## Locating the share of O replaced by N at which HfTiO4 (Cm) reaches a set gap between filled and empty levels

Target: a gap between filled and empty levels of 3.05 eV for HfTiO4 (Cm), give or take 0.10 eV. The setting to find is the share of O replaced by N. Calculations are done with PBE in VASP. The available settings are 0, 4.17, 6.25 and 12.5 %. There are no runs at any other setting.

The first calculation, at 6.25 %, yields 0.62 eV.

0 % next, since the result is too low and a single run shows no direction. It gives 3.03 eV.

That is within the tolerance, so the search stops here.